## Searching crystals that contain boron for a given shear modulus

The question is which of these 11 crystals that contain boron has a shear modulus of 102 GPa, within 6 GPa. The shear modulus is calculated with LDA in Quantum ESPRESSO, one candidate at a time.

The formation energy of each candidate is already known from earlier calculations:

| candidate | structure | formation energy (eV/atom) |
|---|---|---|
| GaBP2 | P-4m2 | -0.214 |
| B6Sb5P | P3m1 | 0.315 |
| ScZr2B6 | R-3m | -1.045 |
| LaB6 | Pm-3m | -0.567 |
| BP | wurtzite | -0.448 |
| AlB3As2P2 | R3m | -0.135 |
| Sc2ZrB6 | R-3m | -0.978 |
| BN | P-6m2 | -1.551 |
| Hf2VB6 | R-3m | -0.929 |
| ZrB2 | P6/mmm | -1.092 |
| KLi2BN2 | I4/mmm | -0.962 |

In earlier results for crystals that contain boron, the formation energy and the shear modulus mostly move in opposite directions. A higher formation energy therefore points to a lower shear modulus, and that guides the choice.

I started with ZrB2 and got a shear modulus of 250 GPa. That is too high, so the next pick has a higher formation energy: AlB3As2P2, with -0.135 eV/atom. It gives 96 GPa. That matches the target within the tolerance, so the search stops with this crystal.